Goal: find the pressure at which the band gap of CdS (zinc blende) equals 2.135 eV to within 0.010 eV. Method: G0W0@PBE calculations in VASP 6.6.1. All structures had first been relaxed with PBEsol. The properties were then calculated with another method. The available settings are 0, 2, 4 and 6 GPa. Values between them cannot be run.

We start at 0 GPa. The result is 1.928 eV. The result of the first run, made at the edge of the range of settings, was below the target. This leaves settings on one side only. Of these, 4 GPa is run next, with the result 2.081 eV. A linear estimate from the last two runs puts the target near 5.4 GPa. We use the closest available setting, 6 GPa. It gives 2.141 eV. This is within the tolerance, so the search ends.

The runs described in this section appear in the table below, in the order in which they were carried out.

| pressure (GPa) | band gap (eV) |
|---|---|
| 0 | 1.928 |
| 4 | 2.081 |
| 6 | 2.141 |